# Selection from oxygen-doped crystals that contain nitrogen on the basis of substitution energy

A crystal with a substitution energy of −3.18 eV, within 0.06 eV, was searched for among 10 oxygen-doped crystals that contain nitrogen. To this end, the substitution energy was computed with SevenNet 0.13.0, using SevenNet-l3i5+D3(BJ), for one candidate at a time. Values of the distance to the site's neighbours are available from earlier calculations for all candidates and are collected in the following table.

| candidate | crystal structure | defect | mean distance to neighbours (Å) |
|---|---|---|---|
| ZnGeN2 | P3m1 | O-doped, cell of 36 atoms | 2.025 |
| Ge5SnN8 | R-3m | O-doped, cell of 28 atoms | 2.112 |
| YSc4GaN6 | P2/m | O-doped, cell of 24 atoms | 2.277 |
| Ga3P2N | P3m1 | O-doped, cell of 24 atoms | 2.307 |
| LaBN2 | P-1 | O-doped, cell of 24 atoms | 1.416 |
| ScIn3N4 | P3m1 | O-doped, cell of 32 atoms | 2.181 |
| Ga4As2PN | I-4 | O-doped, cell of 32 atoms | 2.044 |
| Y2Sc3N5 | C2/m | O-doped, cell of 30 atoms | 2.364 |
| B3PN2 | R32 | O-doped, cell of 36 atoms | 1.482 |
| InAlN2 | P3m1 | O-doped, cell of 48 atoms | 2.272 |

Candidates were selected with the help of earlier results for oxygen-doped crystals that contain nitrogen, which show that a larger distance to the site's neighbours mostly coincides with a lower substitution energy.

The first candidate was O-doped Ga4As2PN, for which a substitution energy of −1.80 eV was obtained. A crystal with a larger distance to the site's neighbours was required, since the result was too high. For O-doped Y2Sc3N5, with 2.364 Å, the calculation yielded −3.20 eV. Since this result lies within the tolerance, the search was concluded with this crystal.